The task is to find the share of Li replaced by Na at which the mean nearest-neighbour distance of Li2S (antifluorite) reaches 2.749 Å, within 0.020 Å. We answer it with PBEsol calculations in VASP 6.6.1. Here the available settings are 0, 25, 50, 87.5 and 100 %, and results exist for no others.

Starting at 0 %, the result is 2.448 Å. We started at one end of the available settings, and the value there is too low. Only the settings on the opposite side can help, so the next run uses 50 % and yields 2.664 Å. A linear estimate based on the last two runs gives about 70 %. The nearest possible setting, 87.5 %, yields 2.752 Å. Since this lies within the tolerance of the target value, we stop here, having made three runs in total.